**Selecting among crystals that contain aluminium by formation energy**

The aim here is to find which of 10 crystals that contain aluminium has a formation energy of -0.4666 eV/atom within 0.0800 eV/atom, calculating the formation energy with SevenNet-0 in SevenNet for one candidate at a time. Earlier calculations give the mean nearest-neighbour distance of every candidate, and these values are collected in the following table.

| candidate | structure | mean nearest-neighbour distance (Å) |
|---|---|---|
| Ti2AlAgO6 | P4/mmm | 2.0546 |
| Al4Ni3Pt | Cmmm | 2.5134 |
| Hf3Al3C5 | P6_3/mmc | 2.1343 |
| Al7Sb2P5 | R3m | 2.4027 |
| Al3GaIn2P5N | P31m | 2.2455 |
| AlP | zinc blende | 2.3832 |
| AlB2BiO6 | C2 | 1.4885 |
| La2LuAlO6 | P3m1 | 2.1748 |
| Li2AlGaO4 | Pc | 1.8578 |
| Ti2AlRuO6 | R3 | 1.9408 |

For crystals that contain aluminium, previous results indicate that the formation energy is mostly higher when the mean nearest-neighbour distance is larger, and the search made use of this.

For Li2AlGaO4, the first candidate, the calculated formation energy is -2.4164 eV/atom. As the result falls short of the target, Al7Sb2P5, with a larger mean nearest-neighbour distance of 2.4027 Å, is calculated next and gives -0.4601 eV/atom. This is the crystal that was sought, and the search ends here.